Screening crystals that contain gallium for a target volume per atom

This search looks for a crystal with a volume per atom of 26.2 Å³, within 0.7 Å³, among 11 crystals that contain gallium. The volume per atom is calculated with r2SCAN+D3(BJ) in GPAW, one candidate at a time.

The table below gives the known mean atomic mass of each candidate.

| candidate | structure | mean atomic mass (u) |
|---|---|---|
| Ga4TeSe3 | Pm | 80.4 |
| AlGa2N3 | P3m1 | 34.7 |
| Li3Ga2 | R-3m | 32.1 |
| AlGaSeS | P3m1 | 51.9 |
| GaIn3Te4 | P3m1 | 115.6 |
| ScGaTe3 | P3m1 | 99.5 |
| GaIn3P4 | Amm2 | 67.3 |
| ZnGa2S4 | I-42m | 47.6 |
| GaIn3TeSe3 | Pm | 97.3 |
| AlGaCu2Se4 | I-4 | 67.5 |
| Ga5InTe6 | Cm | 102.4 |

The choice of candidates is guided by earlier results for crystals that contain gallium. In these, the volume per atom is mostly larger when the mean atomic mass is higher.

AlGaCu2Se4 is calculated first. It gives 21.4 Å³. Since the value is too low, the next crystal needs a higher mean atomic mass. Ga4TeSe3 has a mean atomic mass of 80.4 u. Its calculated value is 26.1 Å³. Its result matches the target of 26.2 Å³ within the tolerance. This crystal is the one sought.